## Which of the crystals of space group P3m1 meets the density target

Using LDA in SIESTA 5.4.2, candidates from 12 crystals of space group P3m1 are calculated in turn to find a density of 9.8 g/cm³, within 0.3 g/cm³.

Known mean atomic mass of each candidate:

```
candidate    mean atomic mass (u)
Pt2Te2SeS                   126.1
CoNiPd2                      82.6
LiGaS2                       35.2
MgHgS2                       72.3
Zn3CdTe2Se2                  90.2
HfNbSi                       99.8
Al3SbPN                      41.3
GaAlSb2                      85.1
In3AsPN                      77.4
SiGe5Sn2                     78.6
Mg3Zn3Te5Se                  82.2
Mg2HgAsP                     71.0
```

For crystals of space group P3m1, earlier calculations found a higher density mostly where the mean atomic mass is higher. The next candidate is picked on that basis.

First candidate: MgHgS2, with a density of 5.2 g/cm³. Since the value is too low, Pt2Te2SeS is tried next for its higher mean atomic mass of 126.1 u. It gives 10.0 g/cm³. The search ends here, with this crystal as the answer.